Tuning the density of Al4C3 (R-3m) through the biaxial strain in the (0001) plane

The goal is to find the biaxial strain in the (0001) plane at which the density of Al4C3 (R-3m) comes to 2.96 g/cm³, give or take 0.01 g/cm³. The tool for this is PBE+D3, run in CP2K 2026.2. The calculations could be run only at -1.6, -0.8, 0, +0.8 and +1.6 %.

The first run, at 0 %, gives 3.00 g/cm³. So far the value is too high. Physics tells us that stretching a crystal usually lowers its density. That points the search toward +1.6 %. The run there gives 2.92 g/cm³. By a linear estimate, the target lies near +0.80 %. The next run uses the closest setting, +0.8 %. It returns 2.96 g/cm³. It lies within the tolerance of the target. No further run is needed.